Crystals that contain zirconium screened by minimum direct gap

Target: a minimum direct gap of 0.635 eV ± 0.100 eV. Candidates: 13 crystals that contain zirconium. Method: PBEsol, ABINIT 10.8.3, one candidate per run. The table below lists the formation energy of each candidate, taken from earlier calculations.

```
candidate,structure,formation energy (eV/atom)
ZrSiC2,Cm,0.00
Zr3Si3N8,C2,-1.29
SrZrO3,Pnma,-3.39
BaZr2PbO6,Amm2,-2.94
Sr2ZrSnO6,I4/m,-2.85
ZrO2,P4_2/nmc,-3.51
SrZrAl2O6,P4/mmm,-3.04
Ca2ZrTiO6,Fm-3m,-3.19
Ba2ZrPbO6,P4/mmm,-2.54
ZrSi4C5,I-4,-0.12
Zr3TiO8,P-4m2,-3.35
ZrGeO3,cubic perovskite,-2.09
ZrHfSe4,Pc,-1.25
```

The choice is guided by earlier results for crystals that contain zirconium: in most of them, a higher formation energy is accompanied by a smaller minimum direct gap.

Zr3TiO8 is calculated first, giving a minimum direct gap of 2.373 eV. This is too high, so a crystal with a higher formation energy is taken next: ZrGeO3, with -2.09 eV/atom. It gives 1.806 eV. Since the value lies above the target, ZrHfSe4 is chosen for its higher formation energy of -1.25 eV/atom. Its result is 0.677 eV. The result matches the target of 0.635 eV, so this crystal is the one looked for, found after three runs.